Here the target is a density of 5.573 g/cm³, within 0.200 g/cm³. There are 14 crystals of three elements to choose from. We work through them one at a time with MACE-MPA-0 in MACE 0.3.16.

For each candidate we already have the mean atomic mass:

```
candidate,mean atomic mass (u)
MnAl2Co (P4/mmm),42
BiSbS3 (R3m),85
InCuO2 (R-3m),53
Mg2Zn3O5 (R3m),32
AlGa2N3 (Cm),35
Ni6SiGe2 (P-62m),58
NiIrSi (Amm2),93
Cu3SbS4 (I-43m),55
CsTlI3 (cubic perovskite),144
CoNi3Sn4 (P2/m),89
GaInO3 (R3c),47
In2Fe4Co (R-3m),73
InCuO (Cmme),65
TiSiO4 (C2),23
```

For crystals of three elements, earlier results link mean atomic mass and density. Where the mean atomic mass is higher, the density is mostly higher too. That steers the search.

Our first choice is GaInO3. The calculation gives 6.757 g/cm³. A lower mean atomic mass should bring the value down. So we try Mg2Zn3O5, at 32 u. The result is 4.372 g/cm³. A straight line through the last two results puts the target at a mean atomic mass of about 40 u. Of the candidates left, MnAl2Co comes nearest, at 42 u, and it gave 5.717 g/cm³. That matches 5.573 g/cm³. The search ends after three runs.